At which biaxial strain in the (110) plane does the volume per atom of Ga3SbP2 (I-4m2) reach 23.347 Å³, within 0.060 Å³? Calculations with PBE in CP2K 2026.2 answer this. Only the settings -4.5, -3, -1.5 and 0 % are available for runs.

The first run, at 0 %, gives 23.800 Å³. The current value is too high. Since stretching a crystal usually gives it more volume, the next run uses -1.5 %, which gives 23.380 Å³. This is within the tolerance, so the search ends.